### Target formation energy: a search among crystals of space group Imm2 that contain sulfur

Which of 12 crystals of space group Imm2 that contain sulfur has a formation energy of -1.15 eV/atom, within 0.04 eV/atom? The formation energy is calculated for one candidate at a time, with r2SCAN in the unnamed plane-wave code.

Known volumes per atom from earlier calculations, listed by candidate:

| candidate | volume per atom (Å³) |
|---|---|
| Ag2GeTeS2 | 25.280 |
| Mg2Zn2CdS5 | 21.884 |
| K4HfCS6 | 28.892 |
| CdHg2S3 | 25.816 |
| ZnCd2S3 | 23.276 |
| In2Se2S | 29.013 |
| Al2W2SO7 | 11.199 |
| Zn3SeS2 | 20.571 |
| Cd2HgSeS2 | 26.704 |
| Hg5TeSe3S | 29.953 |
| Mg2ZnCd2S5 | 23.049 |
| Cd4HgS5 | 25.512 |

The search relies on earlier results for crystals of space group Imm2 that contain sulfur. In these, the formation energy is mostly higher where the volume per atom is larger.

First: Mg2Zn2CdS5. Result: -1.22 eV/atom. The value is too low, so the search moves to a larger volume per atom. Mg2ZnCd2S5 has 23.049 Å³, and its result is -1.19 eV/atom. This is the crystal that was looked for. The search ends here.